Using SIESTA with optB88-vdW, the band gap is calculated for one of 11 crystals of three elements after another, until one comes within 0.100 eV of 4.166 eV.

Below is the mean atomic mass of each candidate, known beforehand.

| candidate | structure | mean atomic mass (u) |
|---|---|---|
| Ta5CrC6 | C2/m | 85.73 |
| YGaN2 | R-3m | 46.66 |
| V6NiCu | Pm-3 | 53.49 |
| ZnCdSe2 | R3m | 83.93 |
| NiRu3Si8 | Pm-3m | 48.88 |
| Tl2ICl | Amm2 | 142.78 |
| AuO2F6 | P-1 | 38.11 |
| HfTi3O8 | I-42m | 37.51 |
| Al3InN4 | Cmmm | 31.47 |
| TaSbO5 | I4mm | 54.67 |
| TiSi2O6 | C222 | 22.23 |

In earlier results for crystals of three elements, the ones with a higher mean atomic mass mostly had a smaller band gap. This serves as a guide for the search. Starting with Ta5CrC6, the calculation gives 0.000 eV. Too low. Moving to a lower mean atomic mass, the next choice is Al3InN4 (31.47 u), which yields 2.674 eV. That is below the target. Next comes TiSi2O6, with a lower mean atomic mass of 22.23 u, and it gives 4.217 eV. The result falls within the tolerance, so this crystal is the answer and no more candidates need checking.